For CdS (wurtzite), we look for the thickness of a film with (10-10) faces that brings the band gap to 3.069 eV, within 0.030 eV. Each setting is calculated with PBE0@PBE, using GPAW. Before these calculations, the structures had been relaxed with PBEsol. The calculations are limited to 3.6, 7.2, 10.7 and 14.3 Å, and no other settings are possible.

Run 1 is at 3.6 Å. It gives 3.655 eV.

First run: extreme setting, value too high. Only the settings on one side remain, so 10.7 Å comes next. Result: 3.089 eV.

The result falls within the tolerance. No further runs are needed.